Tuning the minimum direct gap of GaInSb2 (P-4m2) by biaxial strain in the (001) plane

The target is a minimum direct gap of 0.382 eV for GaInSb2 (P-4m2), within 0.007 eV. We calculate with HSE06+D3(BJ) in VASP 6.6.1 to locate the biaxial strain in the (001) plane that gives it. The crystal structures stem from an earlier PBEsol relaxation. Runs are available at -2, -1, 0 and +1 % and at no other setting.

Our first run uses 0 % and returns 0.456 eV. This is too high, and one run does not show which way to go, so we try +1 % next. It gives 0.386 eV. That meets the target of 0.382 eV within the tolerance, and the search stops after two runs.